**Films that contain magnesium: screening by band gap**

Among 11 films that contain magnesium, one with a band gap of 1.667 eV within 0.100 eV is sought. PBE calculations in VASP 6.6.1 treat one candidate at a time.

For each candidate, the mean nearest-neighbour distance is known from earlier calculations:

```
candidate           crystal structure                     film  mean nearest-neighbour distance (Å)
MgZnO2(001)                  I4_1/amd                    8.6 Å                                 2.12
MgCd3Te2Se2(11-20)               P3m1                    9.0 Å                                 2.67
MgAg2(110)                       C2/m                    8.9 Å                                 2.83
BaMg2N2(110)                     P2/m                   10.7 Å                                 2.18
KMg2(110)                           –  11 Å, Mg at the surface                                 3.70
Mg2Zn(101)                     I4/mmm                    9.3 Å                                 2.86
BaMg2P2(11-20)                  P-3m1                    8.8 Å                                 2.68
MgS(001)                    rock salt                    7.8 Å                                 2.56
MgAl3Cu(001)                        –  12 Å, Mg at the surface                                 2.65
Mg2Zn3O5(100)                    C2/m                   10.2 Å                                 2.08
Mg2As2O7(110)                    C2/m                   10.3 Å                                 1.77
```

Earlier results for films that contain magnesium show that those with a larger mean nearest-neighbour distance mostly have a smaller band gap. This trend guides the choice of candidates, and it applies only to films that contain magnesium. First candidate: BaMg2P2(11-20), giving 1.490 eV. This is too low, so a crystal with a smaller mean nearest-neighbour distance is next: MgS(001), with 2.56 Å. It gives 2.736 eV. A straight line through the last two results puts the target at a mean nearest-neighbour distance of about 2.66 Å. MgCd3Te2Se2(11-20) comes nearest among those left (2.67 Å) and gives 1.617 eV. This matches the target of 1.667 eV within the tolerance, so the crystal is the one looked for.